Using VASP with PBE, we calculate the density of 13 crystals of space group R-3m, one at a time, until one reaches 4.98 g/cm³ within 0.20 g/cm³.

For all candidates, the mean atomic mass is known in advance:

| candidate | mean atomic mass (u) |
|---|---|
| NdBi2S3 | 110 |
| TiC | 30 |
| HfMoC2 | 75 |
| SrWN2 | 75 |
| Mg3Cd2Se5 | 69 |
| Mg3O2 | 21 |
| Mg2O | 22 |
| In2B3 | 52 |
| ZnGeO2 | 43 |
| TiTe3Se | 102 |
| SrZr2O3 | 53 |
| VMo3S8 | 50 |
| LiF | 13 |

Since earlier results for crystals of space group R-3m mostly pair a higher mean atomic mass with a higher density, we choose candidates accordingly.

The first candidate is TiTe3Se, with a density of 5.79 g/cm³. The value is above the target. The next candidate should have a lower mean atomic mass. HfMoC2 has 75 u, and it gives 10.94 g/cm³. The result for HfMoC2 breaks the rule of thumb, a reminder that the mean atomic mass is not the only factor. The search continues. To bring the value down, the search moves to a lower mean atomic mass and takes Mg3O2 (21 u), which gives 2.90 g/cm³. A linear estimate from the last two points suggests a mean atomic mass near 35 u. Of those left, TiC, at 30 u, comes closest and yields 4.89 g/cm³. With this result the crystal meets the target of 4.98 g/cm³, and we stop after four runs.